# Search over strain along [100] under uniaxial stress for a chosen transverse strain of Si3Ge (P2/m)

For Si3Ge (P2/m), the strain along [100] under uniaxial stress that gives a transverse strain of 0.20 %, within 0.02 %, is sought with Tersoff calculations in LAMMPS 22 Jul 2025. The search is limited to runs at -1, -0.5, +0.5 and +1 %.

A first calculation at +0.5 % yields -0.10 %. It is known that a crystal that is stretched in one direction usually shrinks across it. With the current value too low, the next setting is -0.5 %, giving 0.10 %. The last two runs, joined by a straight line, point to about -1.00 %. -1 % is the closest available and gives 0.20 %. This is within tolerance of the target, 0.20 %, and the search ends after three runs.